To find the pressure at which Sb4Te5Se (Cm) attains a density of 7.8 g/cm³, within 0.1 g/cm³, we performed a series of PBE+D3(BJ) calculations with Quantum ESPRESSO. Since runs are possible only at 0, 2, 4 and 8 GPa, the answer is restricted to these values.

We began at 0 GPa, where the calculation yields 6.6 g/cm³. It is known that pressure raises the density. As the current result was too low, this pointed to 4 GPa as the next setting, and the run there gave 7.3 g/cm³.

The straight line defined by the last two results crosses the target at approximately 6.9 GPa, so the next run was made at 8 GPa, the nearest available setting. It yields 7.8 g/cm³. This is close enough to the target of 7.8 g/cm³ to fall within the tolerance, which ended the search.